We seek the pressure at which Hf2Ti3O10 (R-3m) has a density of 7.577 g/cm³, to within 0.020 g/cm³, and determine it with PBE calculations in VASP 6.6.1. Calculations are available only at the following settings: 0, 5, 10 and 15 GPa.

A first calculation at 5 GPa yields 7.439 g/cm³. It helps here to recall that pressure raises the density. The value obtained so far is too low, so the next run uses 10 GPa, on the side this indicates, and yields 7.575 g/cm³. With this result inside the tolerance, the search is complete. It took two runs.